Calculations with mBJ in VASP were made, one candidate at a time, to find which of 14 crystals of three elements had a band gap of 2.55 eV within 0.10 eV. The structures used here came from an earlier relaxation with r2SCAN. The table below lists the known mean atomic mass of each candidate.

| candidate | mean atomic mass (u) |
|---|---|
| BaAgBi (P6_3/mmc) | 151 |
| NaNbO3 (R3c) | 33 |
| LuVSe4 (I4_1/amd) | 90 |
| Al2AsP (P3m1) | 40 |
| LaAlO3 (P3m1) | 43 |
| Sc3InN4 (Pmmm) | 38 |
| MgZn2Te3 (Imm2) | 90 |
| Zn6Te5S (P31m) | 89 |
| Cd5Se4S (R3m) | 91 |
| Ti3GeO8 (Pmmm) | 29 |
| CdZnS2 (P3m1) | 60 |
| HfSnO3 (cubic perovskite) | 69 |
| Sr3Sn2O7 (Cmcm) | 51 |
| La4Si3O12 (R-3m) | 44 |

The choice was guided by earlier results for crystals of three elements, in which a higher mean atomic mass mostly went with a smaller band gap. For LaAlO3, the first candidate, the band gap came out as 3.86 eV. Being too high, the result pointed to a higher mean atomic mass. Zn6Te5S (89 u) was calculated next and gave 2.24 eV. The value was below the target. A lower mean atomic mass was needed, and HfSnO3, at 69 u, gave 2.58 eV. The crystal sought had been found, after three runs.